# Finding the biaxial strain in its plane at which GeSb2Te2Se2 (single layer) reaches the wanted film height

The task was to find, by calculation with PBE in CP2K 2026.2, the biaxial strain in its plane at which GeSb2Te2Se2 (single layer) has a film height of 10.687 Å within 0.020 Å. Keep in mind that we can run it at 0, +1.2, +2.4 and +3.6 %, and at no other setting.

I started at 0 %, which gave 10.916 Å.

Next comes +2.4 %, with a result of 10.692 Å. The reason for this choice is that the first run, at an end of the available settings, gave a value that was too high, which leaves only one side open.

With 10.692 Å at +2.4 %, the target is met. In all, this took two runs.